Which of 11 crystals of two elements has an elastic constant C12 of 160.47 GPa, within 8.00 GPa, was determined by calculating the elastic constant C12 of the candidates one by one with rigid-ion Morse in LAMMPS. Earlier calculations provide the volume per atom for every candidate. These values are given below.

```
candidate	volume per atom (Å³)
BaO (rock salt)	20.81
SiO2 (P3_121)	12.68
Sc2O3 (R-3)	12.37
MgO (P6_3mc)	12.12
BaO (NiAs type)	20.89
ZrO2 (P4_2/mnm)	12.79
Sc2O3 (R-3c)	11.74
MgO (rock salt)	9.53
GeO2 (Pa-3)	8.93
SnO2 (P4_2/mnm)	11.97
CaO (rock salt)	13.61
```

Candidates were selected with the help of earlier results for crystals of two elements, which show that a larger volume per atom mostly coincides with a lower elastic constant C12.

The calculation for CaO, chosen as the first candidate, yielded 45.59 GPa.

A crystal with a smaller volume per atom was required, since the result was too low. For GeO2, with 8.93 Å³, the calculation yielded 214.25 GPa.

Fitting a straight line to the last two results pointed to a volume per atom of about 10.42 Å³. Next was MgO (rock salt), with 9.53 Å³, the nearest available. Result: 105.14 GPa.

The search was ended without a match after three runs. From the results obtained and the rule used to guide the search, the wanted crystal would be expected to have a volume per atom between 8.93 Å³ and 9.53 Å³, but none of the untried candidates falls within this interval. The closest value was found for GeO2, at 214.25 GPa.